## Screening crystals that contain silver for a target transverse speed of sound

The aim is to identify which of 9 crystals that contain silver has a transverse speed of sound of 1.582 km/s, within 0.030 km/s. The transverse speed of sound is calculated for one candidate at a time, using rev-vdW-DF2 in CP2K.

Earlier calculations provide the volume per atom for every candidate, as summarised in the following table.

| candidate | volume per atom (Å³) |
|---|---|
| AgPt3 (Cu3Au type) | 15.81 |
| Ag3Au (P4/mmm) | 17.46 |
| Ag3Au (Cu3Au type) | 17.42 |
| AgPt (P4/mmm) | 16.42 |
| Li2AlAg (F-43m) | 15.63 |
| AgCl (zinc blende) | 27.00 |
| ScAg (CsCl type) | 19.87 |
| Ag2PbPI (P3m1) | 27.44 |
| Ag3Pt (Cu3Au type) | 16.97 |

The selection of candidates is guided by earlier results for crystals that contain silver, in which a larger volume per atom mostly goes with a lower transverse speed of sound. For AgPt, the first crystal considered, the calculation gives 1.706 km/s. Being above the target, this result points to a crystal with a larger volume per atom. Ag3Au (Cu3Au type), whose volume per atom is 17.42 Å³, gives 1.611 km/s. The value agrees with the target of 1.582 km/s within the tolerance, so this crystal is the one being looked for.